Using FLEUR MaX-R8.1 with PW91, runs at several values of the pressure are made until the Fermi velocity of InAu (Cmmm) is within 0.03 ×10⁵ m/s of 13.07 ×10⁵ m/s. Before these calculations, all structures had been relaxed with PBE. Runs are available only at the following settings: 0, 1.5, 3 and 4.5 GPa.

Starting at 0 GPa, the calculation gives 9.04 ×10⁵ m/s. The search started at one end of the range of settings. That first value was too low, so the search has to head the other way. Trying 3 GPa gives 13.02 ×10⁵ m/s. The last step went the right way but not far enough, so the next run goes further, to 4.5 GPa. It gives 13.16 ×10⁵ m/s. Between 3 GPa and 4.5 GPa there is no available setting, and neither of them comes within the tolerance of the target. The target, 13.07 ×10⁵ m/s, still lies between their two results. The closer of the pair is 3 GPa, at 13.02 ×10⁵ m/s, and a straight-line estimate places the target at about 3.5 GPa.